**Searching crystals with the cubic perovskite structure for a wanted minimum direct gap**

The question here is which of 10 crystals with the cubic perovskite structure reaches a minimum direct gap of 0.54 eV, give or take 0.10 eV. We calculated the minimum direct gap one candidate at a time, using LDA in ABINIT. We did not relax the structures in this step. They had already been relaxed with r2SCAN. To guide the search, the table shows the known mean atomic mass of each candidate.

<table>
<tr><th>candidate</th><th>mean atomic mass (u)</th></tr>
<tr><td>PbTiO3</td><td>61</td></tr>
<tr><td>TlPbI3</td><td>158</td></tr>
<tr><td>KZnF3</td><td>32</td></tr>
<tr><td>CsGeBr3</td><td>89</td></tr>
<tr><td>CsPbBr3</td><td>116</td></tr>
<tr><td>HfPbO3</td><td>87</td></tr>
<tr><td>CsPbF3</td><td>79</td></tr>
<tr><td>SrSnO3</td><td>51</td></tr>
<tr><td>CsGeI3</td><td>117</td></tr>
<tr><td>ZnTlF3</td><td>65</td></tr>
</table>

Previous results for crystals with the cubic perovskite structure suggest that the mean atomic mass and the minimum direct gap tend to move in opposite directions: a higher mean atomic mass mostly means a smaller minimum direct gap. We let this guide our choice.

1. For PbTiO3, our first candidate, we get a minimum direct gap of 1.62 eV.
2. The result is too high. HfPbO3, with a mean atomic mass of 87 u, is a candidate with a higher mean atomic mass, and it gives 2.40 eV.
3. For HfPbO3, the result moved away from the target, against the rule of thumb, so the mean atomic mass is not all that counts. We carried on with the search. To bring the value down, we pick a crystal whose mean atomic mass is higher: CsGeI3, at 117 u. The result is 0.53 eV.

This matches 0.54 eV within the tolerance, so the search is over.